**Selecting from crystals of three elements by minimum direct gap**

The task is to find, among 14 crystals of three elements, a crystal whose minimum direct gap is 3.4 eV, to within 0.2 eV. Each candidate is calculated in turn with PBE+D3(BJ) in VASP. These calculations start from structures that had been relaxed with PBEsol, not with the method used for the values themselves.

Each candidate's mean atomic mass is known in advance. The values are as follows.

```
candidate,structure,mean atomic mass (u)
In7As3P4,Cm,82.31
MgGeO3,R-3,28.99
Sn3PbO8,Cmmm,57.61
Cd2PI,R3m,95.67
Tl3Cu5O4,Cm,82.91
CaMgO2,R-3m,24.10
Al2SbP,P3m1,51.67
La2SO2,P-3m1,68.38
AlIn3As4,Cm,83.89
In4AsP3,Cm,78.39
SiGe3O8,P2/m,31.16
SnSiO4,C222_1,35.13
RbPb2I5,I4/mcm,141.80
Si3Ge3N8,Pm,29.59
```

Earlier results for crystals of three elements show that those with a higher mean atomic mass mostly have a smaller minimum direct gap, and this guides the choice of candidates.

1. For the first candidate, Sn3PbO8, the minimum direct gap is 0.2 eV.
2. Below the target: a lower mean atomic mass is needed, and MgGeO3, at 28.99 u, gives 4.1 eV.
3. A linear estimate from the two most recent results suggests a mean atomic mass of roughly 34.13 u. The closest candidate left is SnSiO4, at 35.13 u, which yields 3.1 eV.
4. As the value falls short of the target, a crystal with a lower mean atomic mass is chosen next. This is Si3Ge3N8, at 29.59 u, and the result is 3.4 eV.

That is close enough to 3.4 eV, and the search ends with this crystal.